Reaching a target volume per atom in RbV2SbO6 (I-42m) by varying the pressure

The task is to find the pressure that brings the volume per atom of RbV2SbO6 (I-42m) to 10.916 Å³, within 0.020 Å³. Each run is an r2SCAN calculation in VASP. Only the settings 0, 3, 6 and 9 GPa are open to us.

At 0 GPa, the first run yields 11.399 Å³. So far the value is too high. We know that pressure lowers the volume per atom. The search therefore moves to 3 GPa. The result is 11.226 Å³. A straight line through the last two runs reaches the target at about 8.4 GPa. The nearest available setting is 9 GPa. It gives 10.921 Å³. This falls within the tolerance. No further runs are needed.